Target lattice parameter b for CdSe (wurtzite): search over share of Cd replaced by Zn

At which share of Cd replaced by Zn does the lattice parameter b of CdSe (wurtzite) come to 7.04 Å, within 0.03 Å? Calculations with PET-OMAD-S in UPET are used to answer this. Runs can be performed at 0, 25, 50, 75 and 100 %, and at no other setting.

Run 1 is made at 25 % and gives 7.31 Å. This is above the target, and a single run does not show which way to go, so a second run is made at 75 %. It gives 7.03 Å. This lies within the tolerance of the target value, and the search ends here.